Calculations with PET-MAD-S 1.6+D3(BJ) in UPET are used to search 8 crystals of space group Imm2. The target is a mean nearest-neighbour distance of 2.4762 Å, with a tolerance of 0.0200 Å. One candidate is calculated at a time. We already know the mean atomic mass of all candidates. It is listed below.

```
candidate     mean atomic mass (u)
Mg2HgTe2Se                      97
AlB7As8                         44
Zn2CdSe3                        80
AlGaIn6Sb6P2                    99
GaIn2As3                        87
AlGa2As3                        65
GaB2As3                         53
Ga5As3P2                        64
```

Earlier results suggest a rule that holds for crystals of space group Imm2. Where the mean atomic mass is higher, the mean nearest-neighbour distance is mostly larger as well. We follow this rule in choosing candidates.

The first candidate is AlB7As8. Its mean nearest-neighbour distance comes out as 1.9669 Å. The result lies below the target. We therefore turn to a crystal with a higher mean atomic mass: GaIn2As3, at 87 u. Its value is 2.5073 Å. A straight line through the two latest results suggests a mean atomic mass of about 85 u. Since Zn2CdSe3 lies nearest, at 80 u, it is calculated next. The value is 2.4702 Å. The result matches the target of 2.4762 Å. This crystal is the one sought.